Our question is simple to state: what biaxial strain in the (001) plane brings the density of Ba2ZrTiO6 (P4mm) to 6.016 g/cm³, to within 0.010 g/cm³? Calculations with PBE in VASP will tell us. Runs are available at -2, -1, 0, +1 and +2 % and at no other settings.

Starting at 0 %, the calculation returns 5.902 g/cm³. It helps to recall that stretching a crystal usually lowers its density. With the value too low, this points us toward −2 %, which gives 6.021 g/cm³. That is within the tolerance, and no further runs are needed.